Using LDA in GPAW, we calculate the lattice parameter a of 14 crystals with the cubic perovskite structure one by one until one reaches 3.72 Å, within 0.04 Å.

Each candidate's mean atomic mass is known from the start and appears in the following table.

| candidate | mean atomic mass (u) |
|---|---|
| NaMoS3 | 43.0 |
| AgWO3 | 67.9 |
| CsPbF3 | 79.4 |
| NaWO3 | 51.0 |
| BaLiF3 | 40.3 |
| CsCaCl3 | 55.9 |
| CsSnF3 | 61.7 |
| NaNbO3 | 32.8 |
| HfSnO3 | 69.0 |
| HfGeO3 | 59.8 |
| CaGeO3 | 32.1 |
| TaClF3 | 54.7 |
| LaAlO3 | 42.8 |
| HfPbO3 | 86.7 |

Within crystals with the cubic perovskite structure, the lattice parameter a has mostly been larger where the mean atomic mass is higher, according to earlier results. This rule, limited to crystals with the cubic perovskite structure, steers the choice of candidates.

The search starts with NaWO3, which gives 3.83 Å.

The value is too high. A lower mean atomic mass should help, so NaMoS3 (43.0 u) is next. Its result is 4.65 Å.

The result for NaMoS3 moved away from the target, against the rule of thumb, so the mean atomic mass is not all that counts. The search continues. Since the result lies above the target, we turn to a crystal with a lower mean atomic mass. This is CaGeO3, at 32.1 u, and it gives 3.71 Å.

With this result the search is complete, and this is the crystal that was looked for.